**Lattice parameter b of Ga3InAs2N2 (Pm) as a function of pressure**

The aim of this series of runs is to find the pressure at which the lattice parameter b of Ga3InAs2N2 (Pm) reaches 3.6803 Å, within 0.0100 Å. Each run is a PBE calculation in CP2K 2026.2. Runs can be carried out at 0, 4, 8 and 12 GPa and at no other settings.

The first run, at 8 GPa, gives 3.6083 Å. The result up to here was too low. Given that pressure usually shortens the lattice parameters, the appropriate next setting was 0 GPa, and it gave 3.7175 Å.

According to a linear estimate based on the last two runs, the target is reached at about 2.7 GPa. The nearest available setting is 4 GPa, where the result is 3.6579 Å. No available setting gives a result within the tolerance of the target. The two neighbouring settings 0 GPa and 4 GPa bracket 3.6803 Å, and the closer of them, 4 GPa, gives 3.6579 Å. A straight line between their results would reach the target at about 2.5 GPa.